Selecting one of the crystals that contain barium by its entropy at 298 K

We looked for a crystal with an entropy at 298 K of 36.7 J/(K·mol of atoms), within 0.8 J/(K·mol of atoms), among 8 crystals that contain barium. Each candidate was calculated in turn with PET-OMAD-S in UPET.

Already known for all candidates was the mean atomic mass, as shown in the following table.

| candidate | structure | mean atomic mass (u) |
|---|---|---|
| BaSr2Al3Ge3H3 | R3 | 51.20 |
| Ba4Se3S | Pm-3m | 102.29 |
| Ba2AlGaSi2H2 | Cm | 53.69 |
| Ba3SrS4 | Pm-3m | 78.48 |
| BaMg2BiAs | C2/m | 93.97 |
| BaSr2Hg3 | P-3m1 | 152.39 |
| Ba2ZnTeO6 | Fm-3m | 56.36 |
| BaGe2 | CdI2 type | 94.20 |

The selection was guided by earlier results for crystals that contain barium, in which the entropy at 298 K was mostly higher where the mean atomic mass was higher.

The first crystal calculated was BaGe2. Its entropy at 298 K came out at 41.3 J/(K·mol of atoms).

This was too high, so a crystal with a lower mean atomic mass was taken next: BaMg2BiAs, whose mean atomic mass was 93.97 u. It gave 39.5 J/(K·mol of atoms).

Since the result was too high, the search moved to Ba3SrS4, a crystal with a lower mean atomic mass of 78.48 u. Its value was 39.3 J/(K·mol of atoms).

The value lay above the target. The next candidate therefore had a lower mean atomic mass: Ba2ZnTeO6, with 56.36 u, which gave 25.6 J/(K·mol of atoms).

The search concluded after four runs without identifying the crystal. The interval from 56.36 u to 78.48 u was where its mean atomic mass should have fallen, as judged from the results and the rule that had directed the search. None of the untried candidates had a value in that range. The closest value recorded was 39.3 J/(K·mol of atoms), belonging to Ba3SrS4.